In this example we had 11 crystals of three elements and wanted to find one with a net spin moment per atom of 0.32 μB, within 0.07 μB. We calculated the net spin moment per atom with SCAN in VASP, one candidate at a time. All structures had been relaxed with PBE before we ran the calculations described here. The following table shows the density of states near the Fermi level for each candidate, taken from earlier calculations.

| candidate | structure | DOS within 0.2 eV of the Fermi level (states/eV per atom) |
|---|---|---|
| Fe2Co3Ni3 | P4mm | 0.641 |
| TiNbO4 | P-4m2 | 0.542 |
| LiNiO2 | R-3m | 0.510 |
| Fe2NiRu | P4/mmm | 1.073 |
| Ni2PdPt | P4/mmm | 0.969 |
| Co2PdPt | P4/mmm | 0.793 |
| FeCo2Se4 | C2/m | 0.398 |
| TaVTe8 | P422 | 0.222 |
| Fe5NiRh4 | P4/m | 0.858 |
| InCoNi | P6_3/mmc | 1.044 |
| FeCo2S4 | C2/m | 0.208 |

Our choice was guided by earlier results for crystals of three elements. In those, a higher density of states near the Fermi level had mostly come with a larger net spin moment per atom.

The first candidate was Fe5NiRh4, and its net spin moment per atom came out as 2.11 μB. We were above the target. Following the rule of thumb, we tried FeCo2S4, whose density of states near the Fermi level of 0.208 states/eV per atom is lower. The result was 0.29 μB. The value lay within the tolerance, so this crystal was the one, and the search was complete after two runs.